Candidates come from a set of 10 crystals of three elements, and HSE06 calculations in the unnamed plane-wave code give the band gap of each in turn until one reaches 4.907 eV, within 0.200 eV. For each candidate, earlier calculations supply the formation energy, shown in the table that follows.

| candidate | structure | formation energy (eV/atom) |
|---|---|---|
| LaSbO3 | R3m | -2.41 |
| Ca4As2O | I4/mmm | -1.82 |
| MgGa3Pt | I4mm | -0.48 |
| Ag7AuSn | Imm2 | -0.03 |
| CdGeP2 | I-42d | -0.17 |
| Ti2Al5Ag | Amm2 | -0.31 |
| MgBe7C4 | P-43m | -0.07 |
| SrRhAs | P6_3/mmc | -0.92 |
| Sc6TeO12 | R-3 | -3.22 |
| V3GeS8 | Immm | -0.69 |

The search draws on earlier results for crystals of three elements, which show that a higher formation energy mostly comes with a smaller band gap. The search begins with Ag7AuSn. Its band gap comes out at 0.000 eV. Too low, so we turn to LaSbO3, whose formation energy of -2.41 eV/atom is lower. It gives 4.775 eV. That identifies the crystal in question, which ends the search after two runs.